The question is which of 12 crystals that contain calcium reaches a formation energy of -0.5791 eV/atom within 0.1000 eV/atom. Calculations with PBEsol in GPAW address one candidate at a time. The table below lists the mean nearest-neighbour distance of every candidate, taken from earlier calculations.

```
candidate,mean nearest-neighbour distance (Å)
BaCaMg4Bi4 (P2/m),3.01
SrCaSi4 (P2/c),2.58
SrCaTi2O6 (I4mm),2.02
CaMn2Se4 (spinel),2.60
CaTiO3 (I4/mcm),2.04
CaNbO3 (cubic perovskite),2.15
CaMg2 (I4/mmm),3.19
CaLiGa2 (F-43m),2.91
CaAuAs (P6_3/mmc),2.76
CaMnNiP2 (I-4m2),2.38
CaCdPb (P-62m),3.07
SrCaTiSnO6 (I-4),2.07
```

Guide for the choice: in earlier results on crystals that contain calcium, those with a larger mean nearest-neighbour distance mostly had a higher formation energy.

1. CaMg2 is calculated first: -0.0597 eV/atom.
2. Too high. Next is BaCaMg4Bi4, with the smaller mean nearest-neighbour distance of 3.01 Å, giving -0.6013 eV/atom.

This is the crystal that was sought. The search ends.